### Search over biaxial strain in the (0001) plane for a target Fermi velocity of IrRu (WC type)

For IrRu (WC type), the biaxial strain in the (0001) plane is sought at which the Fermi velocity equals 5.16 ×10⁵ m/s to within 0.02 ×10⁵ m/s. The runs were made in VASP 6.6.1 with PBE. The choice of setting is confined to -3.6, -2.4, -1.2 and 0 %, as runs cannot be performed anywhere else.

A first run was made at -2.4 %, giving 5.30 ×10⁵ m/s. The result is too high. Since one run does not show which way to go, a second run was made at -3.6 %, giving 5.47 ×10⁵ m/s. A straight line through the last two runs reaches the target at about -1.4 %. The nearest available setting, -1.2 %, was run next and gave 5.17 ×10⁵ m/s. This agrees with the target of 5.16 ×10⁵ m/s within the tolerance. The search is therefore completed, after three runs.